### Target density for Cs2AgBiBr6 (Fm-3m): search over pressure

This search targets a density of 5.48 g/cm³, within 0.05 g/cm³, for Cs2AgBiBr6 (Fm-3m), varying the pressure. All runs use PBEsol in VASP 6.6.1. Runs can be performed at 0, 1, 2 and 4 GPa, and at no other setting.

Run 1 is made at 0 GPa and gives 5.04 g/cm³. It is known that pressure raises the density. As the value was too low, the search moved to 1 GPa, and the result was 5.21 g/cm³.

The linear estimate from the last two runs is about 2.6 GPa. The run is made at 2 GPa, the nearest available setting, and gives 5.36 g/cm³. The direction was correct but the step too small. Continuing to 4 GPa gives 5.62 g/cm³. The target of 5.48 g/cm³ falls between the results for 2 GPa and 4 GPa, which are neighbouring settings. Both results miss it by more than the tolerance. The nearest is 2 GPa, which gives 5.36 g/cm³. On a straight line between the two, the target corresponds to roughly 2.9 GPa.